Question: for which strain along [11-20] under uniaxial stress is the band gap of SrBi2O6 (P-31m) equal to 1.46 eV, within 0.01 eV? I settle it with calculations at the MS1 level in VASP. I can only carry out calculations at 0, +1, +2 and +3 % and at no other setting.

Starting at 0 %, I get 1.57 eV.

Starting from the extreme setting gave a value that is too high, so I move inward to +2 %. The result is 1.48 eV.

The direction was right, the step too small, so I try +3 % further on, which gives 1.43 eV.

The results for +2 % and +3 % lie on either side of the target of 1.46 eV, and there is no setting between them. Neither is within the tolerance. The closer one is +2 %, with 1.48 eV. By linear interpolation the target corresponds to about +2.4 %.